My goal was a density of 5.541 g/cm³ for CuI (zinc blende), within 0.010 g/cm³, by adjusting the biaxial strain in the (111) plane. I did the calculations in GPAW at the PBE level. Any run I do has to be at one of -2, -1, 0, +1 and +2 %, as no other settings are possible.

I began with −2 %, which gave 5.687 g/cm³. The last result was too high, and since stretching a crystal usually lowers its density, 0 % was the sensible next setting. That run gave 5.547 g/cm³. This meets the target of 5.541 g/cm³ within the tolerance, and I ended the search after two runs.